Finding the pressure that gives Co3O4 (Fd-3m) a chosen mean nearest-neighbour distance

This section describes a search for the pressure that brings the mean nearest-neighbour distance of Co3O4 (Fd-3m) to 1.9224 Å, within a tolerance of 0.0007 Å. All runs used PBE in VASP. Only the settings 0, 1.5, 3 and 4.5 GPa are accessible in these calculations.

A first run at 0 GPa gives 1.9270 Å. At this point the value is too high. It is known that pressure usually brings the atoms closer together. Following this, we chose 3 GPa, which gives 1.9184 Å. A straight line through the last two runs reaches the target at about 1.6 GPa. The nearest available setting is 1.5 GPa, which gives 1.9229 Å. With this, the target of 1.9224 Å is met within the tolerance, and the search is finished after three runs.

The following table gives the complete list of runs, kept in the order in which they were done.

\begin{tabular}{lr}
\hline
pressure (GPa) & mean nearest-neighbour distance (Å) \\
\hline
0 & 1.9270 \\
3 & 1.9184 \\
1.5 & 1.9229 \\
\hline
\end{tabular}